# Searching crystals that contain yttrium for a target band gap

Which of 14 crystals that contain yttrium had a band gap of 2.945 eV, within 0.200 eV? To find out, we calculated the band gap of one candidate at a time, using MS2 in VASP 6.6.1. As a first step, done beforehand, the crystal structures had been relaxed with PBE.

We already had the mean atomic mass of all candidates, as shown in the table below.

```
candidate    structure  mean atomic mass (u)
YNbO4           I4_1md                  41.0
YSi               Cmcm                  58.5
YRe2GeC           Cmcm                 109.2
YTaO4             P2/c                  55.6
LaYSi2O7            C2                  36.0
YTaO4             C2/c                  55.6
LaYAl2O6         I-42m                  37.8
YTaSi2O8         I-4m2                  37.8
LuY3N4           Pm-3m                  62.2
YAl7N8            P3m1                  24.4
CsYTi2O6        P4/mmm                  41.4
YAl2       cubic Laves                  47.6
YTaO4            P-4m2                  55.6
Y2InN3            Immm                  55.8
```

We used a trend seen in earlier results for crystals that contain yttrium: those with a higher mean atomic mass mostly had a smaller band gap. This guided which candidate we picked. The search started with YAl2. The calculation gave 0.000 eV. Too low. We moved to a crystal with a lower mean atomic mass and chose YAl7N8, at 24.4 u. Its result was 2.798 eV. Since this matched the target of 2.945 eV closely enough, we had found the crystal we wanted.